Adjusting share of Ga replaced by Al to reach a set density for Ga8SbP7 (Cm)

At which share of Ga replaced by Al does the density of Ga8SbP7 (Cm) come to 3.0 g/cm³, within 0.1 g/cm³? This is determined by calculations with PBE in VASP 6.6.1. Calculations are restricted to the settings 0, 12.5, 62.5, 75 and 100 %.

A first run at 12.5 % gives a value of 4.0 g/cm³. Above target. A run at 62.5 % is added to determine the direction and returns 3.2 g/cm³. A straight line through the two latest points meets the target near 75 %, so 75 % is chosen. Result: 3.0 g/cm³. That meets the target of 3.0 g/cm³ within the set tolerance, so no further runs are needed.

The following table records each of the runs above in the sequence in which they were made.

| share replaced (%) | density (g/cm³) |
|---|---|
| 12.5 | 4.0 |
| 62.5 | 3.2 |
| 75 | 3.0 |